**On the pressure required for a prescribed density of H3C8N2O2 (P2_1)**

At which pressure does the density of H3C8N2O2 (P2_1) attain 1.688 g/cm³, within a tolerance of 0.020 g/cm³? This question is addressed by PET-OMAD-S+D3(BJ) calculations in UPET. Runs could be performed exclusively at 0, 1.5, 3, 4.5 and 6 GPa, and no intermediate settings were considered.

The first run, at 6 GPa, gives 2.091 g/cm³. The current value is too high. As pressure raises the density, the appropriate next setting is 4.5 GPa, for which the calculation returned 2.025 g/cm³. The result approached the target without attaining it, and the next setting, 3 GPa, lies further on. It returns 1.948 g/cm³. Moving further in the same direction, a run at 1.5 GPa is performed, giving 1.851 g/cm³. From a linear estimate through the last two points, the target is expected near -1.0 GPa. We therefore run at 0 GPa, the closest available setting, and obtain 1.695 g/cm³. The result agrees with the target of 1.688 g/cm³ within the tolerance, which concludes the search.